This page follows a search among 17 crystals with the cubic perovskite structure for a maximum zone-centre phonon frequency without LO shift of 533 cm⁻¹, within 20 cm⁻¹. Each candidate gets its own r2SCAN calculation in VASP. For each candidate, we already know the volume per atom from previous calculations. The table collects these values.

```
candidate  volume per atom (Å³)
CsCdF3                   18.074
TiBiO3                   12.258
SnSiO3                    9.948
SrMoO3                   12.582
LaTiO3                   12.185
CaWO3                    12.323
SrTiO3                   11.985
CsGeCl3                  29.211
HfPbO3                   13.885
CsHgCl3                  30.290
BaWO3                    13.286
BaTiO3                   12.776
SrWO3                    12.709
RbPbBr3                  41.417
SrPbO3                   15.219
RbCdBr3                  33.436
MgHfO3                   13.155
```

Earlier results for crystals with the cubic perovskite structure show that those with a larger volume per atom mostly have a lower maximum zone-centre phonon frequency without LO shift. We use this to guide the choice.

We start with BaTiO3, which gives 472 cm⁻¹.

This is too low, so we move to a crystal with a smaller volume per atom: SnSiO3, with 9.948 Å³. It gives 591 cm⁻¹.

From the last two points, a straight line gave about 11.326 Å³ for the volume per atom at the target. SrTiO3, with 11.985 Å³, was nearest among those left and gave 540 cm⁻¹.

This crystal matches the target of 533 cm⁻¹, and the search ends.